# Matching the minimum direct gap of ZnCd2PbSe4 (P3m1) to a target by changing the pressure

This section finds the pressure that gives ZnCd2PbSe4 (P3m1) a minimum direct gap of 2.160 eV. The tolerance is 0.005 eV. GLLB-SC calculations in GPAW 26.7.0 are used. Structures were taken from an earlier relaxation with PBE. Only the settings 0, 1.5, 3, 4.5 and 6 GPa can be used.

First run: 0 GPa, giving 2.004 eV. The search started at an end of the range. That result is too low. The remaining settings all lie on one side. We run 3 GPa next and obtain 2.112 eV. A straight line through the last two runs reaches the target at about 4.3 GPa. The nearest available setting is 4.5 GPa. It gives 2.146 eV. The direction was right, the step too short. We continue to 6 GPa and get 2.158 eV. At 6 GPa, the result of 2.158 eV lies within tolerance of the target. The search ends here.